Finding the strain along [100] under uniaxial stress that gives HfCd2Cu4SnS8 (Amm2) a target uniaxial stress

Target: a uniaxial stress of -0.631 GPa for HfCd2Cu4SnS8 (Amm2), within 0.100 GPa. The strain along [100] under uniaxial stress is varied in HSE06 runs with VASP. Runs are possible only at -1.6, -0.8, +0.8 and +1.6 %.

Starting at +0.8 % gives 0.558 GPa.

The current result is too high. This points to -0.8 %, because more stretching needs more tensile stress, and the run at -0.8 % gives -0.595 GPa. The target, -0.631 GPa, is reached within tolerance, so the search ends here after two runs.